The aim is to determine at which biaxial strain in the (10-10) plane the density of AlGaAg2O4 (P-6m2) reaches 6.43 g/cm³, within 0.01 g/cm³. This is addressed with calculations at the PET-OMat-S level in UPET. Calculations are available only at -1.6, -0.8, 0, +0.8 and +1.6 %.

Initially, a run is made at -1.6 %. It returns 6.70 g/cm³. Stretching a crystal usually lowers its density, as is known. As the value so far is too high, the search continues with -0.8 %, which produces 6.63 g/cm³. A straight line through the two most recent results suggests the target near +1.49 %. The closest available setting is at +1.6 %, and there the value is 6.41 g/cm³. The results at -0.8 % and +1.6 % lie on either side of the target. A run at +0.8 %, which falls between them, gives 6.48 g/cm³. The results for +0.8 % and +1.6 %, two neighbouring settings, enclose the target of 6.43 g/cm³, and no setting between them is available. Neither result is within the tolerance. The closer one is +1.6 %, with 6.41 g/cm³, and a straight-line estimate reaches the target at about +1.37 %.